Finding the biaxial strain in the (100) plane that gives NiPt (P4/mmm) a set volume per atom

The task: find the biaxial strain in the (100) plane that gives NiPt (P4/mmm) a volume per atom of 13.517 Å³, within 0.030 Å³. We calculate with PET-OMat-S in UPET 0.3.1. We restrict the search to the settings we can compute, which are -1.2, 0, +1.2 and +2.4 %.

We begin with 0 %. This gives 13.316 Å³. Here stretching a crystal usually gives it more volume. Our result is too low, so +2.4 % is the sensible next step. It yields 13.709 Å³. We draw a straight line through the last two results. It hits the target near +1.2 %. We run at +1.2 %, the closest setting, and get 13.503 Å³. This lies within the tolerance of the target, so the search ends.